## Finding the share of Si replaced by Ge at which TiSi2 (Fddd) reaches a chosen lattice parameter c

For TiSi2 (Fddd), the question is what share of Si replaced by Ge gives a lattice parameter c of 8.6183 Å, within 0.0100 Å. Runs at different settings were calculated in VASP with r2SCAN. It should be kept in mind that runs are possible only at 0, 25, 50, 75 and 100 %.

A first run is made at 100 %, and it gives 8.7451 Å. Since the first result was too high and it came from the setting at the very end of the range, the search had to move in the only direction left. This led to 50 %, which gave 8.6353 Å.

The direction was right, but the step was not large enough, so 25 % is tried next and gives 8.5878 Å. In the end, no setting meets the tolerance. The target of 8.6183 Å is bracketed by the neighbouring settings 25 % and 50 %, of which 50 % is closer, giving 8.6353 Å. If the result changes linearly between them, the target would be reached at about 41 %.